### Tuning the strain normal to the plane of AlAgSe2 (I-42d) by biaxial strain in the (001) plane

At which biaxial strain in the (001) plane does the strain normal to the plane of AlAgSe2 (I-42d) come to 0.74 %, within 0.10 %? We answer this with calculations using r2SCAN in VASP 6.6.1. We restrict the calculations to the settings -1, -0.5, +0.5 and +1 %, since the setup admits no others.

We begin with a run at -1 %. It gives 1.46 %.

So far the value is too high. We know that a crystal that is stretched in a plane usually gets thinner across it. The next run therefore uses +0.5 % and returns -0.75 %.

From a linear estimate through the last two points, the target lies at about -0.51 %. At the nearest setting, -0.5 %, we find 0.73 %.

The result meets the target of 0.74 % within the tolerance, so the search stops here.

Below we list the runs described so far, one row per run, in order of execution.

```
strain (%)  normal strain (%)
-1                       1.46
0.5                     -0.75
-0.5                     0.73
```